# Which biaxial strain in the (0001) plane gives the target volume per atom for Nb7Co6 (R-3m)

The question was at which biaxial strain in the (0001) plane the volume per atom of Nb7Co6 (R-3m) reached 13.48 Å³, within 0.03 Å³. I answered it with calculations using PBEsol in VASP. I was limited to runs at -2, -1, 0, +1 and +2 %, so no intermediate settings were tried.

The first run, at +1 %, gave 13.96 Å³.

Since stretching a crystal usually gives it more volume and the current value was too high, the next run went to 0 %. That run gave 13.79 Å³.

The last two runs, joined by a straight line, pointed to about -1.8 %. The closest setting I could use was -2 %, and it gave 13.47 Å³.

That matched the target of 13.48 Å³ within the tolerance, so I stopped.

The runs described above, in the order they were made, were as follows:

| strain (%) | volume per atom (Å³) |
|---|---|
| 1 | 13.96 |
| 0 | 13.79 |
| -2 | 13.47 |